For AlGaB2N4 (Cm), we look for the biaxial strain in the (100) plane that brings the volume per atom to 8.04 Å³, to within 0.02 Å³, using r2SCAN calculations in VASP. The available settings are limited to -3, -2, -1 and 0 %.

We start at 0 %, which gives 8.30 Å³. So far the result is too high, and stretching a crystal usually gives it more volume. That points to -1 %, and the run there gives 8.18 Å³. A straight line through the last two runs reaches the target at about -2.2 %. The nearest available setting is -2 %, which gives 8.05 Å³. This is close enough to 8.04 Å³, and the search ends.